For FeNi3 (Cu3Au type), we want to find the biaxial strain in the (111) plane at which the volume per atom comes to 11.560 Å³, within 0.040 Å³. We answer this with calculations using HSE06 in the unnamed code. Before we look for an answer, keep in mind that calculations can only be run at a fixed set of settings, namely 0, +1.5, +3 and +4.5 %.

To start, we run the calculation at 0 %. It gives 11.270 Å³. The value so far is too low. We know that stretching a crystal usually gives it more volume, so the next setting should lie on the side this points to. We try +3 %, which gives 11.791 Å³. A linear estimate from the last two runs puts the target at about +1.7 %. The nearest setting we can use is +1.5 %, which gives 11.532 Å³. Because this is within the tolerance, the search is finished after three runs.